The minimum direct gap of crystals that contain silicon and the search for a target value

Search over 11 crystals that contain silicon for a minimum direct gap of 2.696 eV within 0.200 eV. Method: HSE06 in VASP, one candidate per run. The crystal structures were relaxed beforehand with PBEsol. The table gives the known mean atomic mass for every candidate.

```
candidate             mean atomic mass (u)
Ba2Si (antifluorite)                   101
SiSnC (P3m1)                            53
ZrSi3O8 (Pm)                            25
Na2MoSiO6 (R-3)                         27
SiGe2 (I4_1/amd)                        58
Hf3SiO8 (P2/m)                          58
Si2GeSnO8 (Imm2)                        31
ScCuSi2O6 (C2/c)                        26
SiSn (I2_12_12_1)                       73
TiSiO4 (Cmmm)                           23
SiO2 (P4_32_12)                         20
```

Earlier results for crystals that contain silicon show that those with a higher mean atomic mass mostly have a smaller minimum direct gap. This guides the choice. Start with SiSn: 0.785 eV. Too low, hence SiSnC, with mean atomic mass 53 u, which is lower. It gives 0.453 eV. SiSnC moves away from the target, so mean atomic mass is not the only factor. Continuing. To raise the result, Na2MoSiO6 is taken next, with a lower mean atomic mass of 27 u. It gives 2.774 eV. This crystal is therefore the answer, found after three runs.